Finding the biaxial strain in the (0001) plane that gives CaPd4O8 (R-3m) a chosen density

In this part I wanted to find out at which biaxial strain in the (0001) plane the density of CaPd4O8 (R-3m) reaches 5.44 g/cm³, within 0.01 g/cm³. To answer this I ran calculations with r2SCAN in VASP. My calculations are limited to the settings -3, -1.5, 0, +1.5 and +3 %.

The first calculation was at +3 %, and the result was 5.25 g/cm³.
Because stretching a crystal usually lowers its density, and my value was too low, I tried +1.5 % next and obtained 5.30 g/cm³.
From a linear estimate based on the last two runs, the target should be at about −2.7 %. I ran the closest available setting, −3 %, and got 5.52 g/cm³.
A straight line through the last two runs reaches the target at about −1.4 %. The nearest setting I could use was −1.5 %, and it gave 5.44 g/cm³.
The result is within the tolerance, which ended the search after four runs.